# Searching crystals of space group P3_121 for a chosen band gap

There are 9 crystals of space group P3_121 to choose from, and the one wanted has a band gap of 8.3 eV, to within 0.3 eV. Its band gap is found by calculations with mBJ in VASP, done for one candidate after another. For the relaxation of the crystal structures, PBEsol was used, a different method from the one behind these values. Each candidate's mean atomic mass is known in advance and appears in the table below.

| candidate | mean atomic mass (u) |
|---|---|
| SiO2 | 20 |
| S | 32 |
| GaAsO4 | 35 |
| Te | 128 |
| AlAsO4 | 28 |
| Se | 79 |
| GeO2 | 35 |
| InAsO4 | 42 |
| SrLi2SiO4 | 24 |

Earlier results for crystals of space group P3_121 show that those with a higher mean atomic mass mostly have a lower value of the band gap. This was used to guide the choice of candidates.

1. Starting with InAsO4, the band gap comes out as 4.8 eV.
2. Since the result is below the target, a crystal with a lower mean atomic mass is chosen next. This is SiO2, whose mean atomic mass is 20 u, and it gives 8.4 eV.

This result is close enough to the target of 8.3 eV, so the search ends with this crystal after two runs.